### Finding a crystal with a target band gap among crystals that contain fluorine

The task is to pick out, from 13 crystals that contain fluorine, one that has a band gap of 5.20 eV within 0.30 eV. We calculate the band gap for a single candidate at a time with r2SCAN, run in the unnamed plane-wave code. Earlier calculations have already provided the volume per atom for every candidate, as shown in the table below.

```
candidate         structure  volume per atom (Å³)
BaCa3F8                Cmmm                 14.94
KAgF2                  R-3m                 16.54
Na2BrF                 R-3m                 18.76
CsTlF4                 Pbcm                 19.76
BaMgAsF              P4/nmm                 23.22
CaCdF4                 R-3m                 13.23
NaHgF3     cubic perovskite                 18.21
SnF3                  Fm-3m                 20.61
Rb2NaCrF6             Fm-3m                 14.79
LiF             zinc blende                  9.87
NaHF2                  R-3m                 11.62
Ca2F                 P6/mmm                 34.14
AgReF6                  R-3                 13.08
```

Earlier results for crystals that contain fluorine show that those with a larger volume per atom mostly have a smaller band gap, and we can use this to guide our choice.

The first candidate is Ca2F, and the calculation gives a band gap of 0.00 eV.

Since the result is too low, the next candidate should have a smaller volume per atom. BaMgAsF, at 23.22 Å³, gives 1.96 eV.

To bring the value up toward the target, we pick a crystal with a smaller volume per atom, namely KAgF2 with 16.54 Å³. It yields 2.24 eV.

The result is too low. Following our rule, we turn to LiF, which has a smaller volume per atom of 9.87 Å³, and obtain 8.66 eV.

Estimate by straight line: volume per atom ≈ 13.46 Å³. Next CaCdF4 (13.23 Å³): 5.17 eV.

That is close enough to 5.20 eV, which makes this crystal the one we wanted. We needed five runs to find it.